At which strain along [010] under uniaxial stress does the density of TiVWGe6 (P2) come to 8.53 g/cm³, within 0.01 g/cm³? This is determined here by calculations with PBE, carried out in GPAW 26.7.0. Runs can be performed at -2.4, -1.2, 0, +1.2 and +2.4 %, and at no settings in between.

We start at 0 %, where the calculation yields 8.60 g/cm³. At this point the result is too high. It is known that stretching a crystal usually lowers its density. This points the search toward +2.4 %, where the value is 8.47 g/cm³. A straight line through the last two runs reaches the target at about +1.3 %. The nearest available setting is +1.2 %, which gives 8.53 g/cm³. This meets the target of 8.53 g/cm³ within the tolerance, so the search stops after three runs.